Which of 10 crystals of space group Cc has a density of 3.8 g/cm³, to within 0.1 g/cm³? We calculate the density for one candidate at a time, using PBEsol in GPAW. Before any calculation, the mean atomic mass of all candidates is known. It is listed below.

| candidate | mean atomic mass (u) |
|---|---|
| GeSn3 | 107.2 |
| Zn4SiS6 | 43.8 |
| SiGeO4 | 27.5 |
| Ge3Sn | 84.1 |
| Ga2SeS2 | 56.5 |
| Ga3AlAs4 | 67.0 |
| GaAgSeS | 72.2 |
| AlB2N3 | 15.1 |
| Cu2SnS3 | 57.0 |
| HfSnO4 | 60.2 |

Among crystals of space group Cc, earlier results show that a higher mean atomic mass mostly goes with a higher density. This trend helps us decide which candidate to try next.

Beginning with Ge3Sn, we find 6.0 g/cm³. Since the result is too high, we choose Zn4SiS6, whose mean atomic mass of 43.8 u is lower. The calculation gives 3.8 g/cm³. The result meets the condition, so this is the crystal sought, found after two runs.